### Tuning the band gap of NaLaSeO (R3m) by thickness of a film with (11-20) faces

We determine the thickness of a film with (11-20) faces at which the band gap of NaLaSeO (R3m) reaches 2.90 eV, within 0.05 eV, using PBE+D3 calculations in SIESTA 5.4.2. Structural relaxation had been carried out with PBE before the present calculations. Calculations are available only at 4, 8, 12 and 16 Å.

At 12 Å, the first calculation yields 1.93 eV. This is below the target, and a single run does not show which way to move, so a second run is made at 16 Å. It gives 1.86 eV. The last step went the wrong way, so we try 4 Å on the other side. This gives 2.90 eV. The target of 2.90 eV is thus met within the tolerance, and the search stops here.